Which of 11 crystals of space group Imm2 has a minimum optical phonon frequency of 44 cm⁻¹, to within 1 cm⁻¹? The minimum optical phonon frequency is calculated with Stillinger-Weber in LAMMPS, one candidate at a time. The known mean atomic masses of the candidates are these.

| candidate | mean atomic mass (u) |
|---|---|
| ZnCd4Te3Se2 | 105.58 |
| ZnCd2Hg2Se5 | 108.62 |
| Cd4HgTe5 | 128.82 |
| Cd5Hg2Te6Se | 129.13 |
| Cd4HgS5 | 81.05 |
| Zn5Te2SeS2 | 72.52 |
| Cd4HgSe5 | 104.51 |
| Hg5TeSe3S | 139.95 |
| Cd5Te4Se | 115.14 |
| Zn5Hg2Te6Se | 112.33 |
| Hg5SeS4 | 121.02 |

In earlier results for crystals of space group Imm2, those with a higher mean atomic mass have mostly had a lower minimum optical phonon frequency, so we choose candidates with this in mind. The first candidate is Hg5TeSe3S, whose minimum optical phonon frequency comes out at 34 cm⁻¹. Since the value is too low, we choose Hg5SeS4, with a lower mean atomic mass of 121.02 u, and obtain 43 cm⁻¹. So this is the crystal we were seeking, and no further candidates need be examined.